### The longitudinal speed of sound of crystals of two elements and the search for a target value

Among 11 crystals of two elements, one with a longitudinal speed of sound of 8.212 km/s, within 0.300 km/s, is sought. Candidates are calculated one at a time with PET-MAD-S 1.6+D3(BJ) in UPET 0.3.1.

Each candidate's mean nearest-neighbour distance is known from earlier calculations and appears in the following table.

```
candidate,structure,mean nearest-neighbour distance (Å)
AlN,wurtzite,1.88
Sn3N4,P6_3/m,2.03
GeC,P3m1,1.97
GaSb,wurtzite,2.64
SiC,zinc blende,1.88
CaS,rock salt,2.84
SnC,zinc blende,2.18
GaSb,zinc blende,2.64
GeC,P6_3mc,1.97
InSb,wurtzite,2.82
HfO2,Pa-3,2.10
```

Among crystals of two elements, a larger mean nearest-neighbour distance mostly goes with a lower longitudinal speed of sound, according to earlier results. The choice of candidate follows this.

The search starts with GaSb (wurtzite), which gives 4.093 km/s. Too low, so the search moves to a smaller mean nearest-neighbour distance. HfO2, at 2.10 Å, gives 6.263 km/s. The value falls short, so the next candidate has a smaller mean nearest-neighbour distance: AlN (1.88 Å), giving 10.558 km/s. The last two results, joined by a straight line, suggest a mean nearest-neighbour distance of about 2.00 Å. Among the remaining crystals, Sn3N4 at 2.03 Å is closest. It gives 5.174 km/s. That is too low, so a crystal with a smaller mean nearest-neighbour distance comes next: GeC (P3m1), with 1.97 Å. It gives 8.041 km/s. This crystal meets the target within the tolerance, which ends the search.